We have 14 crystals that contain indium and want one whose bulk modulus is 164.1 GPa, give or take 6.0 GPa. The bulk modulus is calculated with PBE in VASP 6.6.1, one candidate at a time.

Earlier calculations already give the formation energy of each candidate, listed below.

| candidate | structure | formation energy (eV/atom) |
|---|---|---|
| MgAlInO4 | R3m | -2.411 |
| Ga2InAs3 | Imm2 | -0.301 |
| GaInAsN | I2_12_12_1 | 0.018 |
| AlIn3 | Cu3Au type | 0.129 |
| Ga3InSb4 | Pm | -0.129 |
| Sc3In2N5 | C2/m | -0.987 |
| ScInSiGeO7 | P1 | -2.390 |
| MgIn4CdO8 | F-43m | -1.662 |
| Al3Ga2InP6 | P31m | -0.483 |
| In4AsP3 | P-43m | -0.232 |
| InAlN2 | P4/mmm | -0.171 |
| YAl2InN4 | P-42m | -0.905 |
| AlIn3N4 | P-43m | -0.233 |
| ScInO3 | R32 | -2.519 |

Previous calculations on crystals that contain indium show a pattern: where the formation energy is higher, the bulk modulus is mostly lower. This steers our choice. The search opens with MgAlInO4. Its bulk modulus is 157.1 GPa. That is too low, so we moved to a crystal with a lower formation energy: ScInO3, at -2.519 eV/atom. It gives 163.3 GPa. That matches the target of 164.1 GPa, so this crystal is our answer and the search is done.